Find the strain along [001] under uniaxial stress for which the density of Ta3SbO10 (Pmm2) equals 7.05 g/cm³, within 0.01 g/cm³. The calculations use PET-OMAD-S and run in UPET 0.3.1. The runs can be done at -1.2, 0, +1.2 and +2.4 %. No other settings are possible.

Start with −1.2 %. The calculation returns 7.13 g/cm³. The value so far is too high. We know that stretching a crystal usually lowers its density. So the next setting is 0 %, on the side this points to. It gives 7.09 g/cm³.

The last two runs define a straight line. On it, the target lies at roughly +1.2 %. The closest setting we can use is +1.2 %, which gives 7.05 g/cm³. That is within the tolerance, and no further run is needed.